### Matching a wanted Young's modulus within crystals that contain germanium

Goal: find, among 10 crystals that contain germanium, one with a Young's modulus of 64.66 GPa (±9.00 GPa). Each candidate is calculated in turn with LDA in SIESTA 5.4.2.

Earlier calculations give the mean nearest-neighbour distance of each candidate:

\begin{tabular}{lrr}
\hline
candidate & structure & mean nearest-neighbour distance (Å) \\
\hline
Sr2SiGeO6 & Fm-3m & 1.98 \\
NbGe & rock salt & 2.59 \\
HfGeO4 & Cmmm & 1.94 \\
GePbC2 & P-4m2 & 2.07 \\
Ge3SeS2 & P-3m1 & 2.70 \\
GeSn & rock salt & 2.85 \\
GeSn & zinc blende & 2.64 \\
NaAlGe & half-Heusler & 2.70 \\
HfTaGe2 & P4/mmm & 2.62 \\
GeSn & Pmma & 2.59 \\
\hline
\end{tabular}

Earlier results for crystals that contain germanium show that a larger mean nearest-neighbour distance mostly goes with a lower Young's modulus, which guides the choice here. First up: Sr2SiGeO6, giving 365.22 GPa. Since the value is too high, the next candidate is GeSn (rock salt), whose mean nearest-neighbour distance is larger (2.85 Å). Result: 59.36 GPa. It matches 64.66 GPa, which ends the search after two runs.